Calculations with r2SCAN, carried out in VASP, are used to find the strain along [100] under uniaxial stress at which CsLuC2O6 (C2/c) has a transverse strain of 0.6 %, to within 0.1 %. At settings other than -2, -1, +1 and +2 %, no runs could be done.

At -1 %, the first calculation yields 0.3 %. The current result is too low, and a crystal that is stretched in one direction usually shrinks across it. This fixes the side on which the next setting is chosen. At -2 % the calculation gives 0.6 %. The result therefore agrees with the target of 0.6 % within the tolerance, and no further run is needed.